The aim is to find the biaxial strain in the (001) plane that brings the volume per atom of TiO2 (P4_2/mnm) to 10.53 Å³ within 0.03 Å³, using PBE calculations performed in GPAW. The available runs are restricted to the settings -1.2, 0, +1.2 and +2.4 %.

The initial run is made at 0 % and gives 10.71 Å³.

It is known that stretching a crystal usually gives it more volume. With the present value too high, the appropriate next setting is -1.2 %, and it gives 10.54 Å³. With this result the target of 10.53 Å³ is met within the tolerance, and the search ends.